The question for ZrNbW2N4 (Pmm2) is at which biaxial strain in the (001) plane its mean nearest-neighbour distance reaches 2.177 Å, within 0.001 Å. We answer it with r2SCAN calculations in VASP 6.6.1. The calculations can only be run at the following settings: -1.5, -1, -0.5 and 0 %.

We start at -1.5 % and obtain 2.165 Å. Our current result is too low. We know from physics that stretching a crystal usually moves its atoms apart. This points to -0.5 % as the next setting, and the calculation gives 2.174 Å. The linear estimate from the last two runs is about -0.17 %. The nearest available setting is 0 %, and there the value is 2.177 Å. This agrees with the target within the tolerance, which concludes the search.